Matching a target maximum atomic spin moment within a set of films that contain germanium

Which of 10 films that contain germanium has a maximum atomic spin moment of 3.6 μB, to within 0.1 μB? To answer this, candidates are calculated one after another with LDA in CP2K. The calculations were performed on structures that had been relaxed with PBE beforehand.

Values of the density of states near the Fermi level from earlier calculations are listed below for all candidates.

```
candidate	crystal structure	film	DOS within 0.2 eV of the Fermi level (states/eV per atom)
Mn2FeGe(100)	Ama2	4.2 Å	0.97
Co3Ge2(11-20)	P-6m2	3.9 Å	1.32
MnNi2Ge(110)	Heusler	8.2 Å	0.65
Ti4GaSi2Ge(010)	–	10 Å, Ge at the surface	0.90
Fe2SiGe(100)	P2_1	4.6 Å	0.71
CrGeTe2(10-10)	P-3m1	3.6 Å	0.58
TiVGe4(110)	F222	8.6 Å	0.66
MnNiGe(11-20)	P6_3/mmc	4.1 Å	0.79
Fe3Ge(111)	Cu3Au type	10.5 Å	0.72
FeGe(10-10)	P6/mmm	5.7 Å	0.70
```

Since earlier results for films that contain germanium show a smaller maximum atomic spin moment mostly where the density of states near the Fermi level is higher, the candidates are chosen with this in view.

1. The search begins with Ti4GaSi2Ge(010), which gives 0.8 μB.
2. This is too low, so a crystal with a lower density of states near the Fermi level is taken next. The choice is CrGeTe2(10-10), with a density of states near the Fermi level of 0.58 states/eV per atom, and it gives 4.2 μB.
3. A straight line through the last two results puts the target at a density of states near the Fermi level of about 0.64 states/eV per atom. Of the remaining candidates, MnNi2Ge(110) comes closest, at 0.65 states/eV per atom, and gives 4.2 μB.
4. Since the result is too high, the search moves to a higher density of states near the Fermi level. The candidate MnNiGe(11-20), whose density of states near the Fermi level is 0.79 states/eV per atom, gives 3.6 μB.

It is thus the crystal that was sought, and the search ends here.